We searched 12 crystals with the Heusler structure for a heat capacity at 300 K of 25.16 J/(K·mol of atoms) (within 0.06 J/(K·mol of atoms)). The heat capacity at 300 K of each candidate was computed in turn with PET-OMAD-S in UPET. We start from the mean atomic mass, known in advance for all candidates:

| candidate | mean atomic mass (u) |
|---|---|
| TiAlAu2 | 117.2 |
| Ga2IrRu | 108.2 |
| TiAlCu2 | 50.5 |
| YInPd2 | 104.1 |
| LiAg2Ge | 73.8 |
| ScGaPd2 | 81.9 |
| ScGaCu2 | 60.4 |
| ScInNi2 | 69.3 |
| MgAlAg2 | 66.8 |
| Y2TlAg | 122.5 |
| LuInPd2 | 125.7 |
| TiNbMo2 | 83.2 |

For crystals with the Heusler structure, earlier results indicate that the heat capacity at 300 K is mostly higher where the mean atomic mass is higher. We rely on this when choosing candidates.

The first candidate is Ga2IrRu, with a heat capacity at 300 K of 24.07 J/(K·mol of atoms).

To bring the result up, we pick a crystal with a higher mean atomic mass, namely LuInPd2 (125.7 u), and obtain 25.36 J/(K·mol of atoms).

Following a straight line through the previous two results, the target lies at a mean atomic mass of about 123.0 u. We therefore take Y2TlAg, whose mean atomic mass of 122.5 u is closest among the rest, and obtain 25.17 J/(K·mol of atoms).

This is within the tolerance of the target value, so this crystal is the one we were looking for, found after three runs.